Tuning the volume per atom of AlAgS2 (P3m1) through the strain along [11-20] under uniaxial stress

The target for AlAgS2 (P3m1) is a volume per atom of 17.92 Å³, within 0.01 Å³. The setting to find is the strain along [11-20] under uniaxial stress, and PBEsol calculations in Quantum ESPRESSO are used for it. Calculations can be done at -1, -0.5, 0, +0.5 and +1 % and at no other setting.

The search begins at 0 %, with a result of 17.88 Å³. So far the result is too low. We know that stretching a crystal usually gives it more volume. That points to +0.5 %, which gives 17.92 Å³. So the setting is +0.5 %, giving 17.92 Å³ against a target of 17.92 Å³. In total the search took two runs.